### Determination of the share of N replaced by Cl yielding a specified lattice parameter a for Ti3CrN4 (Pm-3m)

For Ti3CrN4 (Pm-3m), the share of N replaced by Cl that brings the lattice parameter a to 4.34 Å within 0.01 Å was sought through calculations with MACE-MPA-0 in MACE 0.3.16. Calculations can be performed only at the following settings: 0, 6.25, 12.5 and 25 %.

At 25 %, the first calculation yielded 4.43 Å.

Since the first run, at the outermost setting, gave too high a value, only one direction was left open. Accordingly, 12.5 % was examined next, and 4.34 Å was obtained. As this falls within the tolerance, no further settings were examined.